Dependence of the density of NbVPC (P-6m2) on the biaxial strain in the (10-10) plane

To determine the biaxial strain in the (10-10) plane at which NbVPC (P-6m2) attains a density of 6.378 g/cm³, within 0.009 g/cm³, a series of PBE calculations was carried out in CP2K. Only the settings -2.4, -1.6, -0.8 and 0 % can be examined, as the runs are restricted to these values.

A first run at 0 % produces 6.250 g/cm³.

Because stretching a crystal usually lowers its density, a result that is too low points to the side of the range where -0.8 % lies, and the run at that setting gave 6.312 g/cm³.

According to a linear estimate from the last two runs, the target lies near -1.65 %. At -1.6 %, the nearest setting available, the calculation yields 6.373 g/cm³.

This lies within the tolerance, and the search ended there.